### Mg2Si (antifluorite): finding the share of Si replaced by Ge that gives the wanted lattice parameter a

The question is at which share of Si replaced by Ge the lattice parameter a of Mg2Si (antifluorite) reaches 6.3466 Å, within 0.0020 Å. I answered it with calculations using r2SCAN in VASP. Settings other than 0, 25, 50, 75 and 100 % could not be run, so only those values are covered.

The first run, at 25 %, gives 6.3366 Å. Since the value is too low and a single point gives no direction, I tried 75 % next, which gives 6.3547 Å. Based on a straight line through the previous two runs, about 53 % should do it. Running at 50 %, the nearest option, gives 6.3456 Å. Close enough: the result is within tolerance, and three runs were needed in total.

All runs in one place, in the order they were done:

| share replaced (%) | a (Å) |
|---|---|
| 25 | 6.3366 |
| 75 | 6.3547 |
| 50 | 6.3456 |